Question: which of the 13 crystals of space group P-3m1 reaches a volume per atom of 14.904 Å³, within 0.600 Å³? It is answered by calculating one candidate at a time with r2SCAN in the unnamed code. The table gives the known mean atomic mass of the candidates:

| candidate | mean atomic mass (u) |
|---|---|
| ZnMoN2 | 47.34 |
| Zr2HfSe6 | 92.75 |
| CuPd3Sn4 | 107.21 |
| Sr3Zr2RuO9 | 46.02 |
| Sr3MgNb2O9 | 41.13 |
| Nb2VC3 | 45.46 |
| Ti3SnPb2O9 | 54.71 |
| NbMoN2 | 54.22 |
| Ba3ZrHf2O9 | 66.95 |
| Sr3ZrSn2O9 | 49.03 |
| SrCu2Sb2 | 91.65 |
| Hf2PC | 99.99 |
| Cs2PtC2 | 96.98 |

Guide for the choice: in earlier results for crystals of space group P-3m1, the volume per atom is mostly larger where the mean atomic mass is higher.

For SrCu2Sb2, the first candidate, the calculation gives 24.666 Å³. Above the target: a lower mean atomic mass is needed, and NbMoN2, at 54.22 u, gives 10.380 Å³. The straight line through the last two points meets the target at a mean atomic mass near 66.07 u. The candidate closest to this is Ba3ZrHf2O9 (66.95 u): 14.674 Å³. Since this result meets the target within the tolerance, this crystal is the answer.